Which of 12 crystals that contain cadmium has a transverse speed of sound of 1.791 km/s, within 0.030 km/s? The transverse speed of sound is calculated for one candidate at a time with PBEsol in VASP.

The table lists the mean nearest-neighbour distance of each candidate as obtained in earlier calculations.

| candidate | structure | mean nearest-neighbour distance (Å) |
|---|---|---|
| Cd3Se2S | P-3m1 | 2.7698 |
| MgZn2CdTe4 | Pm | 2.6718 |
| Zn2CdS3 | I-4m2 | 2.3617 |
| Mg4CdSe4S | Imm2 | 2.5427 |
| GaInCdSe4 | P222 | 2.4863 |
| CdTe | P6_422 | 2.8376 |
| ZnCd2Te3 | P3m1 | 2.7196 |
| Mg2ZnCdS4 | Pm | 2.3923 |
| MgZn4CdO6 | P2/m | 2.1368 |
| Cd4TeS3 | Cm | 2.5643 |
| ZnCd2HgS4 | Amm2 | 2.4296 |
| MgCd2C3N6 | C2/m | 1.5020 |

Earlier results for crystals that contain cadmium show that those with a larger mean nearest-neighbour distance mostly have a lower transverse speed of sound, which guides the choice of candidates.

Calculation begins with CdTe, whose transverse speed of sound is 1.625 km/s. To raise the result, ZnCd2Te3, with a smaller mean nearest-neighbour distance of 2.7196 Å, is calculated next: 1.677 km/s. From the last two results, a linear estimate gives a mean nearest-neighbour distance of about 2.4609 Å. The closest candidate left is GaInCdSe4 (2.4863 Å), which gives 1.787 km/s. It is thus the crystal sought, found after three runs.